Using UPET and PET-OMat-S, a series of runs was performed on Gd2Sn2O7 (Fd-3m) to locate the biaxial strain in the (001) plane at which its density equals 7.497 g/cm³ within 0.030 g/cm³. Calculations are available only at -4.5, -3, -1.5 and 0 %.

The search begins at 0 %, where the result is 7.443 g/cm³.

The result up to this point is too low. Given that stretching a crystal usually lowers its density, the setting -1.5 % is taken next, and it gives 7.591 g/cm³. Between the adjacent settings -1.5 % and 0 %, the results bracket the target of 7.497 g/cm³, yet both lie outside the tolerance. The best available choice is therefore 0 %, which gives 7.443 g/cm³. By linear interpolation, the target corresponds to about -0.5 %.